Identifying a crystal among crystals with the zinc-blende structure with a required maximum zone-centre phonon frequency without LO shift

The aim is to find, among 11 crystals with the zinc-blende structure, a crystal whose maximum zone-centre phonon frequency without LO shift is 133 cm⁻¹ to within 20 cm⁻¹. Candidates are calculated one after another using PET-OMat-S in UPET.

The table below lists the bulk modulus of each candidate, taken from previous calculations.

| candidate | bulk modulus (GPa) |
|---|---|
| InN | 119.9 |
| InP | 58.1 |
| MgS | 55.3 |
| CoN | 240.5 |
| MgO | 113.4 |
| CuBr | 44.9 |
| GaP | 75.0 |
| GaAs | 59.0 |
| NbC | 193.9 |
| InSb | 37.5 |
| SiSn | 52.4 |

Among crystals with the zinc-blende structure, a higher bulk modulus has in earlier results mostly gone together with a higher maximum zone-centre phonon frequency without LO shift. The search makes use of this tendency. The search starts with MgO, and the result is 489 cm⁻¹. Being too high, the last result points to a lower bulk modulus. CuBr, with 44.9 GPa, is calculated next and gives 123 cm⁻¹. With this result inside the tolerance, the crystal is identified and the search stops.